# A target minimum direct gap among crystals of two elements

We search among 9 crystals of two elements for one with a minimum direct gap of 3.543 eV within 0.070 eV, computing one candidate at a time with LDA in PySCF. A relaxation with PBE+D3(BJ) precedes these calculations and fixes the structures.

The candidates and their known mean atomic mass are:

```
candidate	mean atomic mass (u)
CdI2 (P6_3mc)	122.07
GeS2 (P4_2/nmc)	45.58
BiI (C2/m)	167.94
SiS2 (Ibam)	30.74
GeS2 (I-42d)	45.58
CuI (zinc blende)	95.22
MoSe2 (R3m)	84.63
ZrS2 (CdI2 type)	51.78
AsF5 (I4/m)	28.32
```

Among crystals of two elements, a higher mean atomic mass has mostly gone together with a smaller minimum direct gap in earlier results, and the search makes use of this.

We begin with SiS2 and find 2.708 eV. This is too low, so we take a crystal with a lower mean atomic mass next: AsF5, whose mean atomic mass is 28.32 u. It gives 3.591 eV. With its value inside the tolerance around the target of 3.543 eV, this crystal completes the search after two runs.